# Search among crystals that contain boron for a given Debye temperature

The question is which of 10 crystals that contain boron has a Debye temperature of 795.73 K, within 30.00 K. I calculate the Debye temperature with PBE in the unnamed code, one candidate at a time.

For each candidate I already have the mean atomic mass:

| candidate | mean atomic mass (u) |
|---|---|
| Mo3B (Cmcm) | 74.7 |
| RuB2 (Fddd) | 40.9 |
| BN (wurtzite) | 12.4 |
| AlGaBAs3 (P3m1) | 55.4 |
| In3BAs2P2 (R3m) | 70.9 |
| B6Sb (R-3m) | 26.7 |
| ScNb2VB4 (Amm2) | 40.6 |
| MgB2 (P6/mmm) | 15.3 |
| Ta2VB6 (R-3m) | 53.1 |
| AlBO3 (R-3c) | 17.2 |

Earlier results for crystals that contain boron show that those with a higher mean atomic mass mostly have a lower Debye temperature. This relation guides the choice among the candidates. The first calculation, for In3BAs2P2, gives a Debye temperature of 273.66 K. The value lies below the target, which points to a lower mean atomic mass. The next candidate is RuB2, with 40.9 u, and it yields 781.23 K. That matches the target of 795.73 K, and the search ends after two runs.